At what biaxial strain in the (110) plane does the density of BaMoO3 (cubic perovskite) reach 7.21 g/cm³, within 0.02 g/cm³? Calculations with PBEsol in GPAW answer this. Only -2, -1, 0, +1 and +2 % are open to calculation.

Start at -2 %. This gives 7.38 g/cm³. The value so far is too high. Since stretching a crystal usually lowers its density, the next setting is -1 %. It gives 7.29 g/cm³. Assuming a straight line through the last two runs, the target falls at about -0.1 %. The nearest setting, 0 %, gives 7.21 g/cm³. Close enough to the target of 7.21 g/cm³. The search ends after three runs.